**Searching crystals that contain cobalt for a given density**

Which of these 9 crystals that contain cobalt reaches a density of 7.12 g/cm³, within 0.20 g/cm³? We find out by running PBEsol in VASP 6.6.1 on one candidate after another. Here are the candidates with their known mean atomic mass:

```
candidate,mean atomic mass (u)
Co3Ni4Si4 (P3m1),47.63
MnFeCoNi5 (Pmmm),57.90
FeCo7 (P-6m2),58.55
CoCu2Pt (P4mm),95.28
CoNiSiGe (Pmn2_1),54.59
La4MnFeCo2Si4 (I-42m),74.72
Nb5Co11 (P4mm),69.55
Co5Os (R32),80.82
Mg5CoO6 (P3m1),23.04
```

Among crystals that contain cobalt, a higher mean atomic mass mostly goes with a higher density, according to earlier results. That helps us pick the next candidate.

Starting with Co5Os, we get 12.48 g/cm³. Too high, so we move to a lower mean atomic mass and try Co3Ni4Si4 (47.63 u), which gives 7.17 g/cm³. This is the crystal we were looking for, found after two runs.